We want a volume per atom of 17.24 Å³ for SnO (P4/nmm), within 0.05 Å³. The setting to change is the biaxial strain in the (001) plane. All runs are PBE+D3(BJ) calculations in VASP. The available settings are -2, -1, 0, +1 and +2 %. Runs at any other setting are not possible.

The first run, at −2 %, gives 16.97 Å³.

From physics we know that stretching a crystal usually gives it more volume. The current value is too low, so we move to −1 %. The result is 17.24 Å³. The result lies within the tolerance of the target value. We stop.